## Finding the pressure that gives Cs2SiF6 (Fm-3m) a chosen band gap

For Cs2SiF6 (Fm-3m), what pressure gives a band gap of 8.1 eV within 0.1 eV? Calculations with LDA (VWN), done in FLEUR, will tell us. Keep in mind that a different method, PBEsol, was used to relax the crystal structures before these calculations were done. Runs were not possible at arbitrary settings. We could use 0, 2.5, 5 and 10 GPa and no others.

The first run, at 2.5 GPa, gives 7.5 eV. That is lower than we want. One run alone does not show which way the setting should change, so a second run follows at 0 GPa, giving 7.0 eV. Assuming the result changes linearly through the last two runs, the target lies at about 5.5 GPa. Using the nearest possible setting, 5 GPa, we obtain 7.8 eV. That was a step the right way, yet too small. The next run is further on, at 10 GPa, and it yields 8.0 eV. This meets the target within the tolerance, and the search stops here. All together, four runs were made.

To see the runs side by side, the table below gives each of them in the order it was carried out.

```
pressure (GPa)	band gap (eV)
2.5	7.5
0	7.0
5	7.8
10	8.0
```